The question in this section is which of 14 crystals that contain palladium has a Debye temperature of 458.79 K, to within 10.00 K. The Debye temperature was calculated one candidate at a time with PET-OMat-S in UPET 0.3.1.

For each candidate, the known mean atomic mass is shown in the table below.

| candidate | structure | mean atomic mass (u) |
|---|---|---|
| Mn2Pd | P-3m1 | 72 |
| Pd4PtRuBi6 | R-3 | 165 |
| Co4Pd | I4/mmm | 68 |
| Fe2Ni5Pd | I4/mmm | 64 |
| Zr4Ni3PdSn4 | P-43m | 94 |
| PdIrSi2 | P4/mmm | 89 |
| Ni3Pd2IrSi3 | Amm2 | 74 |
| CoNi2PdB4 | Pm | 41 |
| V2FePd | P4/mmm | 66 |
| CoPd2PtSi4 | Pm | 72 |
| K2PdAs2 | Cmcm | 67 |
| InPd2Sn | P4/mmm | 112 |
| Cu7Pd | Fm-3m | 69 |
| Fe2CoNiPd2 | Amm2 | 74 |

Previous results indicate that, for crystals that contain palladium, those with a higher mean atomic mass tend to have a lower Debye temperature. I used this to select the candidates.

The first candidate is Co4Pd, and its Debye temperature comes out as 440.43 K.

The result falls short of the target, so Fe2Ni5Pd was chosen for its lower mean atomic mass (64 u). It gives 456.27 K.

Since this is within the tolerance, the search ended here with the crystal that was being looked for, having needed two runs.